This section searches for the pressure that brings the minimum direct gap of In3TeSeS (Cm) to 0.91 eV, within 0.01 eV. All runs use r2SCAN+D3(BJ) in the unnamed plane-wave code. For this question, the available settings are 0, 1.5, 3 and 4.5 GPa, and we cannot compute any values in between.

The search starts at 1.5 GPa, where the result is 0.78 eV.

The value lies below the target. Since a single run does not tell us the direction, we try 4.5 GPa next and obtain 0.71 eV.

The direction of the last step is wrong, so we go to the other side, to 0 GPa, where the result is 0.91 eV.

The result falls within the tolerance, so no further run is needed.